PBEsol calculations in Quantum ESPRESSO 7.5 locate the thickness of a film with (001) faces that gives La2SO6 (C2/c) a band gap of 4.19 eV, within 0.01 eV. We can run calculations only at 4, 7.9, 11.9 and 15.9 Å.

At 11.9 Å, the first run yields 3.96 eV. With the value too low and only one run done, we test 7.9 Å to find the direction. It returns 3.98 eV.

The direction is right and the step too small. A run further on, at 4 Å, yields 4.19 eV. This lies within the tolerance around the target of 4.19 eV, so the search stops after three runs.

The table below gives the full sequence of runs, in the order in which we made them.

| thickness (Å) | band gap (eV) |
|---|---|
| 11.9 | 3.96 |
| 7.9 | 3.98 |
| 4 | 4.19 |